The task is to find a crystal with a maximum zone-centre phonon frequency without LO shift of 446.7 cm⁻¹, within 20.0 cm⁻¹. There are 15 crystals that contain chromium to choose from. We calculate them one by one with SevenNet-l3i5 in SevenNet. We already have the mean nearest-neighbour distance for all candidates from earlier calculations. They are listed below.

| candidate | structure | mean nearest-neighbour distance (Å) |
|---|---|---|
| Cr6RhRuN2 | P4/mmm | 2.058 |
| HfCrF6 | Fm-3m | 2.023 |
| VCrS4 | Cmmm | 2.295 |
| Cr3Si | Fm-3m | 2.472 |
| TaCrC2 | R-3m | 2.117 |
| Hf2CrN3 | P-3m1 | 2.175 |
| MnCrB8 | P2/m | 1.788 |
| CrCoB2 | Pmn2_1 | 1.963 |
| CrW3O12 | I4mm | 1.826 |
| YCr2B6 | Immm | 1.931 |
| Ta3CrO8 | Immm | 2.013 |
| NbCr2MoN2 | P4mm | 2.106 |
| ZrHfCrN3 | P3m1 | 2.171 |
| ZnCrSi | C2 | 2.461 |
| LuCrO3 | Pnma | 2.046 |

Earlier results for crystals that contain chromium show a pattern. Those with a larger mean nearest-neighbour distance mostly have a lower maximum zone-centre phonon frequency without LO shift. We use this to choose the next candidate.

First we calculate TaCrC2. Its maximum zone-centre phonon frequency without LO shift is 616.9 cm⁻¹. This lies above the target. So we move to a larger mean nearest-neighbour distance. Hf2CrN3 has 2.175 Å and gives 648.2 cm⁻¹. The result for Hf2CrN3 moved away from the target, against the rule of thumb. So the mean nearest-neighbour distance is not all that counts. We continue the search. To bring the value down we choose a larger mean nearest-neighbour distance: VCrS4 has 2.295 Å and gives 435.6 cm⁻¹. This crystal meets the target of 446.7 cm⁻¹. The search ends after three runs.